## A screen of sheets that contain niobium for a chosen work function

Among 8 sheets that contain niobium, we looked for one with a work function of 5.730 eV, within 0.030 eV. The work function was calculated with r2SCAN in VASP, candidate by candidate.

Earlier calculations gave the mean nearest-neighbour distance of each candidate. The table lists them.

| candidate | mean nearest-neighbour distance (Å) |
|---|---|
| NbMoSe4 | 2.553 |
| Nb2MoS6 | 2.433 |
| ZrNbTe2S2 | 2.615 |
| NbTeSe | 2.672 |
| Nb2PdSe6 | 2.531 |
| NbTe2 | 2.811 |
| Nb3WTe6S2 | 2.588 |
| Nb2PdTe6 | 2.722 |

For sheets that contain niobium, earlier data linked mean nearest-neighbour distance and work function. A larger mean nearest-neighbour distance mostly came with a smaller work function. That guided which candidate we tried.

The first candidate was ZrNbTe2S2. Its work function came out as 4.880 eV.

Below the target. A crystal with a smaller mean nearest-neighbour distance was needed. We took Nb2PdSe6 (2.531 Å), which gave 5.331 eV.

We drew a straight line through the last two results. It reached the target at a mean nearest-neighbour distance of about 2.457 Å. The closest remaining candidate was Nb2MoS6 (2.433 Å). It gave 6.225 eV.

The search ended without a match. The results so far and the search rule put the wanted mean nearest-neighbour distance between 2.433 Å and 2.531 Å. No untried candidate lay in that range. The closest result was that of Nb2PdSe6, at 5.331 eV.